Calculations with GFN1-xTB in tblite 0.8.0 were run to find the biaxial strain in its plane that brings the mean nearest-neighbour distance of ZrTi2SnS8 (single layer) to 2.4232 Å, within 0.0010 Å. Only the following settings are available for the runs: 0, +1, +2 and +4 %.

Starting at 0 %, the calculation yields 2.3944 Å. So far the value is too low. Since stretching a crystal usually moves its atoms apart, the next setting lies on the side that corrects this, and +2 % gives 2.4085 Å. Drawing a straight line through the last two results puts the target near +4.1 %, so the next run is at +4 %. It gives 2.4231 Å. The target of 2.4232 Å is met within the tolerance, and no further runs are needed.